Calculations with PBEsol in Quantum ESPRESSO 7.5 determine the pressure that brings the effective hole mass of KMg4As2P (P4/mmm) to 0.488 mₑ within 0.005 mₑ. Calculations can be run at 0, 1, 2 and 3 GPa and at no other settings.

At 0 GPa: 0.585 mₑ. The first run used the extreme setting, and its value was too high, so only settings on one side remain. Next is 2 GPa, giving 0.519 mₑ. A straight line through the last two results points to about 2.9 GPa. The nearest setting, 3 GPa, gives 0.490 mₑ. The search is complete after three runs, as this result lies within tolerance.